The mean nearest-neighbour distance of Al5Ga3Sb4As4 (Cm) should come to 2.5378 Å, within 0.0020 Å. Runs with SevenNet-l3i5+D3(BJ) in SevenNet 0.13.0 search for the share of Ga replaced by In that gives it. We can run at 0, 33.3, 66.7 and 100 % only.

First run at 33.3 %: 2.5261 Å. That is too low, and one run does not show which way to go, so a second run follows at 66.7 %: 2.5332 Å. The linear estimate from the last two runs is about 88 %, so the next run is at 100 %, the nearest setting: 2.5439 Å. The results for 66.7 % and 100 % lie on either side of the target 2.5378 Å, but neither is within tolerance. The closest is 66.7 % at 2.5332 Å. A straight line between the two results reaches the target at about 81 %.